Search over biaxial strain in the (10-10) plane for a target volume per atom in TaNbC2 (P-6m2)

Calculations with PET-OMAD-S in UPET 0.3.1 were used to determine at which biaxial strain in the (10-10) plane the volume per atom of TaNbC2 (P-6m2) comes to 11.005 Å³, within 0.030 Å³. Runs are available at -1.2, 0, +1.2 and +2.4 % and at no other settings, which means the setting in question can only be one of these.

The first run, at 0 %, gives 11.195 Å³.

It is known that stretching a crystal usually gives it more volume. With the current value too high, this pointed the search toward −1.2 %, and the run there gave 11.021 Å³. This satisfies the tolerance, and the search is complete.